This search aims to find which of 15 crystals that contain oxygen reaches a volume per atom of 12.57 Å³, to within 0.40 Å³. The calculations use r2SCAN in the unnamed plane-wave code, one crystal after another.

Each candidate comes with a known mean atomic mass, collected in the table below.

| candidate | mean atomic mass (u) |
|---|---|
| Al3O2 (P-3m1) | 22.59 |
| Sn2O (rutile) | 84.47 |
| Hf2O (P6_3/mmc) | 124.33 |
| MnO (rock salt) | 35.47 |
| NaNbO3 (cubic perovskite) | 32.78 |
| RbCdCO3F (P-6m2) | 39.55 |
| SnO2 (Pa-3) | 50.24 |
| Ti3SiO8 (Cmmm) | 24.97 |
| Zr2O (P4_2/nmc) | 66.15 |
| CeO2 (fluorite) | 57.37 |
| ZrSiO4 (I4_1/amd) | 30.55 |
| CuO (P4/mmm) | 39.77 |
| BiClO (P4/nmm) | 86.81 |
| Sn2O (CdI2 type) | 84.47 |
| HfSiO4 (C2/m) | 45.10 |

Among crystals that contain oxygen, the mean atomic mass and the volume per atom tend to rise together in earlier results, so a higher mean atomic mass points to a larger volume per atom. This helps decide where to look. To start with, Zr2O is calculated and gives 18.72 Å³. That is too high, so the next candidate should have a lower mean atomic mass: Al3O2, with 22.59 u. It gives 12.79 Å³. That falls inside the tolerance, so this is the crystal the search set out to find.